Solution: picking one of the crystals that contain lanthanum with a set volume per atom

Using PET-OMAD-S in UPET, candidates among 10 crystals that contain lanthanum are calculated one by one until one has a volume per atom within 0.80 Å³ of 21.98 Å³. Already available for every candidate is its mean atomic mass:

```
candidate   structure  mean atomic mass (u)
LaScSi         I4/mmm                  70.7
La2ZnAlAg4       R-3m                 100.2
LaSc6GaN8        C2/m                  36.9
La3PbTe4        Pm-3m                 141.8
LaY5O9             Cm                  48.5
Sr3La4             Cm                 116.9
LiLaCdSb2        Pmmm                 100.4
LaAlSi         I4_1md                  64.7
Li3LaAg4        Im-3m                  73.9
LaIn2SbO6       P-3m1                  58.6
```

For crystals that contain lanthanum, earlier results suggest that a higher mean atomic mass mostly comes with a larger volume per atom. The candidates are picked with this in mind.

Starting with Sr3La4, the result is 40.34 Å³. Above the target: a lower mean atomic mass is needed, and LaY5O9, at 48.5 u, gives 14.00 Å³. A straight line through the last two results puts the target at a mean atomic mass of about 69.2 u. Of the crystals left, LaScSi comes nearest (70.7 u) and gives 24.32 Å³. By a linear estimate from the last two results, the target lies at a mean atomic mass near 65.7 u. Closest among the rest is LaAlSi, at 64.7 u, which gives 22.25 Å³. Since this result meets the target within the tolerance, this crystal is the answer.